Among 14 crystals that contain hafnium, we look for a formation energy of -1.535 eV/atom, give or take 0.100 eV/atom. The candidates are calculated one after another using r2SCAN in VASP 6.6.1. From earlier calculations we already know the mean nearest-neighbour distance of each candidate:

```
candidate   structure  mean nearest-neighbour distance (Å)
ZrHf4C5          Immm                                2.318
BaHfAs2O8       P-3m1                                1.813
HfTiS4         P2_1/m                                2.483
Sr2HfTiO6        C2/m                                2.095
HfPbO3           I4/m                                2.012
HfTiCO            R3m                                2.188
BaSrZrHfO6       C2/c                                2.208
RbHf2InO6      P4/mmm                                2.147
HfSiO4           Imm2                                1.694
KHf2InO6       P4/mmm                                2.177
Mg4HfSiO8       F-43m                                1.865
HfTaCu2         P-6m2                                2.793
Hf5Cd           P-62m                                3.105
Sr2HfSnO6      P4/mcc                                2.171
```

Earlier results for crystals that contain hafnium show that those with a larger mean nearest-neighbour distance mostly have a higher formation energy. We use this to guide the choice.

The search begins with KHf2InO6, which gives -2.796 eV/atom. Since the result is below the target, we pick a crystal with a larger mean nearest-neighbour distance, namely HfTiS4 (2.483 Å). It gives -1.551 eV/atom. That meets the target of -1.535 eV/atom, and this crystal is the one we were after.